Target: a density of 7.631 g/cm³ for Tl3AsS3 (R3m), within 0.060 g/cm³, to be reached by adjusting the pressure. Runs use rSCAN in VASP 6.6.1. Possible settings: 0, 2, 4 and 6 GPa only.

At 0 GPa the result is 6.736 g/cm³. Next run: 2 GPa, chosen because the value is too low and pressure raises the density. It gives 7.275 g/cm³. By a straight line through the last two points, the target lies at about 3.3 GPa. The run at 4 GPa, the closest setting available, gives 7.658 g/cm³. Target reached within the tolerance after three runs, so no further runs are needed.